Among 9 crystals that contain magnesium, one is sought whose minimum direct gap equals 2.32 eV within 0.20 eV. Each candidate is calculated in turn with evGW0@r2SCAN in VASP 6.6.1. Before these calculations, the structures had been relaxed with r2SCAN. Before the search, the mean atomic mass of all candidates is known. The values are given below.

```json
[
  {"candidate": "MgZrN2", "structure": "P3m1", "mean atomic mass (u)": 36},
  {"candidate": "MgSnPbTe3", "structure": "P3m1", "mean atomic mass (u)": 122},
  {"candidate": "MgO", "structure": "P4_2/mnm", "mean atomic mass (u)": 20},
  {"candidate": "K2Mg2SbP", "structure": "P4mm", "mean atomic mass (u)": 47},
  {"candidate": "Cs2Mg2SbP", "structure": "P4mm", "mean atomic mass (u)": 78},
  {"candidate": "Rb2Mg2SbP", "structure": "P4mm", "mean atomic mass (u)": 62},
  {"candidate": "Ca2MgSe3", "structure": "P-3m1", "mean atomic mass (u)": 57},
  {"candidate": "MgCN2", "structure": "R-3m", "mean atomic mass (u)": 16},
  {"candidate": "Na2Mg2SbP", "structure": "P4mm", "mean atomic mass (u)": 41}
]
```

Earlier results for crystals that contain magnesium indicate that the mean atomic mass and the minimum direct gap mostly move in opposite directions. Candidates with a higher mean atomic mass are therefore expected to have a smaller minimum direct gap.

The first candidate is Cs2Mg2SbP, whose minimum direct gap comes out as 2.10 eV. Because the last result is too low, the search moves to a crystal with a lower mean atomic mass, namely Ca2MgSe3 (57 u). The result is 4.50 eV. Since the result is above the target, a crystal with a higher mean atomic mass is chosen next. This is Rb2Mg2SbP, whose mean atomic mass is 62 u, and its result is 2.22 eV. Since this result is within the tolerance of the target value, the search among the candidates is complete.